## Finding the uniaxial strain along z that gives TiO2 (anatase) a chosen band gap

The question here is at which uniaxial strain along z the band gap of TiO2 (anatase) reaches 2.06 eV, within 0.01 eV. I answered it with LDA calculations in the unnamed plane-wave code. Runs are possible only at the following settings: -3, -2.4, -1.8, -1.2, -0.6 and 0 %.

I started at 0 %. This gives 2.08 eV. A value above the target at the end of the range leaves only one direction open. The run with -1.8 % comes next and gives 2.02 eV. The last two runs define a straight line. This line reaches the target at roughly -0.60 %. The run at the nearest setting, -0.6 %, gives 2.06 eV. The target of 2.06 eV is met within the tolerance. The search took three runs.